**Search among crystals of space group I-4m2 for a given formation energy**

To find which of 11 crystals of space group I-4m2 has a formation energy of −3.21 eV/atom within 0.10 eV/atom, I calculated the candidates one by one using CP2K at the PBE level.

Earlier calculations give the volume per atom for every candidate, as shown below.

```
candidate    volume per atom (Å³)
Ni3Pt3Si2Ge                14.783
NiPtSi                     14.256
Sc2GeSe4                   23.909
Sn4Pb                      38.368
ZrTiO4                     13.119
ZrHfGe2O8                  11.995
AlCuAg2                    15.645
LaV2BiO8                   15.326
Al3AsP2                    21.758
Al2InSbP2                  25.673
AlIn2As2P                  26.530
```

Earlier results show a tendency among crystals of space group I-4m2: a larger volume per atom mostly goes with a higher formation energy. This served as a guide for the choice. A first calculation for Al3AsP2 gave −0.60 eV/atom. As the result was above the target, the next candidate needed a smaller volume per atom. ZrTiO4, with 13.119 Å³, gave −3.19 eV/atom. Its value matches the target of −3.21 eV/atom within the tolerance, so this is the crystal I was looking for.